### Finding the pressure that gives Si6GeSn (R3m) a chosen maximum zone-centre phonon frequency without LO shift

The question here is at which pressure the maximum zone-centre phonon frequency without LO shift of Si6GeSn (R3m) reaches 463.94 cm⁻¹, within 2.00 cm⁻¹. I answered it with GFN1-xTB calculations in tblite. The set of possible settings is 0, 1, 2 and 3 GPa, and no others can be run.

The first run, at 0 GPa, gives 451.92 cm⁻¹. The first result, taken at the outermost setting, was under the target. The search can only move one way from there, so 2 GPa followed, giving 472.88 cm⁻¹. The last two runs define a straight line. This line reaches the target at roughly 1.1 GPa. The run at the nearest setting, 1 GPa, gives 462.69 cm⁻¹. This is within the tolerance. The search is complete.